The workflow calculates the density of 11 crystals that contain platinum, one at a time. It stops when a result lies within 0.200 g/cm³ of 7.863 g/cm³. The calculations use revPBE in GPAW 26.7.0.

The following table lists the mean atomic mass of the candidates, which is already known.

| candidate | structure | mean atomic mass (u) |
|---|---|---|
| InAuPtSn | F-43m | 156.40 |
| HfPtRuSi2 | I-4m2 | 106.16 |
| PtGe | zinc blende | 133.86 |
| Al2Pt | antifluorite | 83.01 |
| PtIr | R-3m | 193.65 |
| Ag3Pt | Cu3Au type | 129.67 |
| PtSn | NiAs type | 156.90 |
| LiPt5 | P6/mmm | 163.72 |
| NiPt2 | fluorite | 149.62 |
| AlPtMo6 | Pm-3 | 99.72 |
| Ga2Pt | antifluorite | 111.51 |

Among crystals that contain platinum, a higher mean atomic mass mostly goes with a higher density. The search uses this to choose the next candidate. The first calculation is for AlPtMo6. The density is 10.566 g/cm³. The result lies above the target. The search moves to a lower mean atomic mass. The next candidate is Al2Pt, with 83.01 u. It yields 7.742 g/cm³. The target of 7.863 g/cm³ is met by this crystal. The search stops after two runs.